Picking a crystal from crystals that contain arsenic by its minimum direct gap

In this example we had 15 crystals that contain arsenic and wanted to find one with a minimum direct gap of 2.51 eV, within 0.09 eV. We calculated the minimum direct gap with HSE06@PBE in GPAW 26.7.0, one candidate at a time. All structures had been relaxed with PBE before we ran the calculations described here.

The mean atomic mass of each candidate was known beforehand and is listed below.

| candidate | mean atomic mass (u) |
|---|---|
| Ga5InAs5P (Cm) | 72 |
| Ba2ZnBiAs (Ima2) | 125 |
| Ca4LiGaAs4 (Cm) | 54 |
| CdAs (Pbca) | 94 |
| BaCa2AsP (P4mm) | 65 |
| Al5GaAs6 (P31m) | 55 |
| AlBSbAs (R3m) | 59 |
| Al3Ga3AsP5 (Pmm2) | 43 |
| K2GeAs2 (Ibam) | 60 |
| Tl3AsSe3 (R3m) | 132 |
| NbPb2AsO6 (Amm2) | 68 |
| CaNbAsO6 (P312) | 34 |
| Sr3BAsO3 (P6_3/mmc) | 50 |
| Al3As2P (I-4m2) | 44 |
| ZnSnAsP (I2_12_12_1) | 72 |

We used a trend seen in earlier results for crystals that contain arsenic: those with a higher mean atomic mass mostly had a smaller minimum direct gap. This guided which candidate we picked. The search started with Tl3AsSe3. The calculation gave 1.43 eV. This was too low, so next we chose a crystal with a lower mean atomic mass: Ba2ZnBiAs, whose mean atomic mass is 125 u. It gave 0.88 eV. Here the rule of thumb failed: the result for Ba2ZnBiAs was further from the target than before. Other things besides the mean atomic mass played a part, so we went on. We were below the target. Following the rule of thumb, we tried ZnSnAsP, whose mean atomic mass of 72 u is lower. The result was 0.84 eV. Against the rule of thumb, ZnSnAsP took us further from the target. This showed that the mean atomic mass alone did not decide the result, and the search went on. We were below the target. Following the rule of thumb, we tried CaNbAsO6, whose mean atomic mass of 34 u is lower. The result was 4.29 eV. The last two results defined a straight line, which met the target at a mean atomic mass of about 54 u. We chose Ca4LiGaAs4 (54 u) as the closest match and obtained 0.80 eV. We drew a straight line through the last two results. It reached the target at a mean atomic mass of about 44 u, so we took Al3As2P, the closest remaining candidate at 44 u. It gave 2.53 eV. Its result fell within the tolerance of the target, and we ended the search after six runs.